## Crystals that contain niobium screened for a wanted minimum direct gap

This section identifies which of 9 crystals that contain niobium has a minimum direct gap of 4.2 eV, within 0.1 eV. We calculated candidates one by one with G0W0@LDA in ABINIT 10.8.3. We took the structures from earlier relaxations with PBEsol. The known mean atomic mass of every candidate is listed below.

```
candidate  structure  mean atomic mass (u)
NbInO4          Cmmm                 45.29
NbGaO4          Cmmm                 37.77
NbSbO4          Cmmm                 46.44
KNbO3             Pm                 36.00
KNbO3            R3m                 36.00
KNbO3           Amm2                 36.00
KNbO3           P4mm                 36.00
RbNbO3          Amm2                 45.27
NbTlO4          Cmmm                 60.21
```

We guided the choice by a trend seen in earlier results for crystals that contain niobium. Those with a higher mean atomic mass mostly show a smaller minimum direct gap.

NbInO4 was calculated first. It gives 3.5 eV. The result falls short of the target. KNbO3 (Pm), with its lower mean atomic mass of 36.00 u, gives 4.2 eV. The result lies within the tolerance. This crystal is the one sought for a target of 4.2 eV, found after two runs.